### Matching a wanted work function among films with (100) faces that contain silicon

To find which of 9 films with (100) faces that contain silicon reaches a work function of 4.13 eV, to within 0.02 eV, the candidates go through PBE calculations in VASP 6.6.1 one at a time. The following table lists the mean nearest-neighbour distance of the candidates, known from earlier calculations.

```
candidate       crystal structure                    film  mean nearest-neighbour distance (Å)
CoAuSi2(100)               Pmn2_1                  10.5 Å                                 2.30
HfTiSi3Ge(100)                 C2                   4.3 Å                                 2.48
CoMoSi(100)                  Pnma                  12.1 Å                                 2.35
TiNiSi(100)                P4/nmm                   9.0 Å                                 2.41
TiPtSiGe(100)              Pmn2_1                   5.5 Å                                 2.49
HfTiSi2(100)               Pmn2_1                   3.7 Å                                 2.53
TiTaSi2(100)                 Cmmm                   5.4 Å                                 2.60
CoRuSi2(100)                    –  9 Å, Ru at the surface                                 2.32
Si3GeC2(100)                I-4m2                   9.8 Å                                 1.97
```

A pattern from earlier results for films with (100) faces that contain silicon helps here: those whose mean nearest-neighbour distance is larger mostly have a work function that is smaller. First up is TiNiSi(100), which gives 4.23 eV. The result is too high. Aiming lower, we pick a candidate with a larger mean nearest-neighbour distance, namely TiPtSiGe(100) with 2.49 Å, and obtain 4.36 eV. The value for TiPtSiGe(100) moves the wrong way, showing that more than mean nearest-neighbour distance matters. The search carries on. Since the result is too high, the search turns to TiTaSi2(100), whose mean nearest-neighbour distance is larger at 2.60 Å. Its result is 4.15 eV. This is the crystal the search was looking for, found after three runs.